Here we go through 8 crystals of space group Amm2 that contain molybdenum, calculating the density of states near the Fermi level of one at a time with PBE in Quantum ESPRESSO, until one reaches 0.48 states/eV per atom within 0.01 states/eV per atom. We took the structures as relaxed with PBEsol and did not relax them again.

Each candidate's mean atomic mass is available in advance, as listed below.

```
candidate	mean atomic mass (u)
TaNbW2Mo2	138.9
Ti3Ga4Mo3	71.0
TaWMoP3	92.3
NbMoO5	38.4
WMoO5	51.4
Ti3Mo3Si4	54.4
ZrMoSi3Ge	57.3
Ti3Al4Mo3	53.9
```

Earlier results for crystals of space group Amm2 that contain molybdenum show that those with a higher mean atomic mass mostly have a higher density of states near the Fermi level. This guides the choice of candidates.

1. For Ti3Ga4Mo3, the first candidate, the density of states near the Fermi level is 0.42 states/eV per atom.
2. Since the value is too low, we move to TaWMoP3, which has a higher mean atomic mass (92.3 u). The result is 0.42 states/eV per atom.
3. This is too low, so we go to a crystal with a higher mean atomic mass: TaNbW2Mo2, whose mean atomic mass is 138.9 u. It gives 0.48 states/eV per atom.

This crystal is the one we were looking for.